How the strain along [001] under uniaxial stress can be chosen to give YScIn2N4 (Pmmm) a set density

Using PBEsol in ABINIT, we search for the strain along [001] under uniaxial stress at which the density of YScIn2N4 (Pmmm) equals 6.751 g/cm³ to within 0.008 g/cm³. The only settings at which we can run the calculation are 0, +1, +2 and +3 %.

Starting at 0 %, we obtain 6.844 g/cm³. So far the result is too high. Physics tells us that stretching a crystal usually lowers its density, and following that hint we move to +1 %, where the value comes out at 6.805 g/cm³.

A linear estimate from the last two runs places the target near +2.4 %. The nearest setting we can use is +2 %, and there the calculation gives 6.768 g/cm³. The direction was right and the step too short, so we continue to +3 % and find 6.730 g/cm³. Between the neighbouring settings +2 % and +3 % the result passes through the target of 6.751 g/cm³, but neither of them lands within the tolerance. The best we can offer is +2 %, at 6.768 g/cm³. A straight line through the two results suggests that the target corresponds to roughly +2.4 %.